## Finding the pressure that gives Zn2SeS (P3m1) its target mean nearest-neighbour distance

We want the pressure at which the mean nearest-neighbour distance of Zn2SeS (P3m1) comes to 2.3369 Å, give or take 0.0010 Å, and we are finding it with PBEsol in VASP. Only 0, 0.5, 1, 1.5 and 2 GPa are open to us as settings for the runs.

At 2 GPa, the starting point, the result is 2.3312 Å.

So far the result is too low. Since pressure usually brings the atoms closer together, we moved to 1.5 GPa next, and that gave 2.3362 Å.

With that inside the tolerance, we can stop. The search used two runs altogether.